**Finding a crystal with a set minimum direct gap among crystals that contain tantalum**

The task is to find which of 14 crystals that contain tantalum has a minimum direct gap of 0.634 eV, within 0.100 eV. The minimum direct gap is calculated for one candidate at a time, with r2SCAN in VASP. Before these calculations, all structures were relaxed with LDA.

The candidates and their known mean atomic mass are listed below.

| candidate | structure | mean atomic mass (u) |
|---|---|---|
| LuTaO4 | P-4m2 | 70 |
| TaAg3Sb2O9 | P-3m1 | 59 |
| Ca2TaAlO6 | I4/m | 38 |
| TaMnAlIr | F-43m | 114 |
| Ta2O5 | I4/mmm | 63 |
| Ba2TaBiO6 | I4/m | 76 |
| YScTa2O8 | C2 | 52 |
| LuTaGe2O6 | Fm-3m | 60 |
| Ba2ScTaO6 | P4/mmm | 60 |
| Ta2Zn4O9 | P-3c1 | 51 |
| LuTaO4 | I-4m2 | 70 |
| YTaO4 | I-4m2 | 56 |
| TaNbIn2O8 | I-4m2 | 53 |
| TaAlGe2O6 | Fm-3m | 45 |

The choice of candidates is guided by earlier results. For crystals that contain tantalum, those with a higher mean atomic mass mostly have a smaller minimum direct gap.

The first run is for YTaO4. It gives 3.600 eV. The value is above the target. The next candidate should have a higher mean atomic mass. TaMnAlIr has 114 u, and it gives 0.621 eV. The target of 0.634 eV is reached within the tolerance. This crystal is the answer, found after two runs.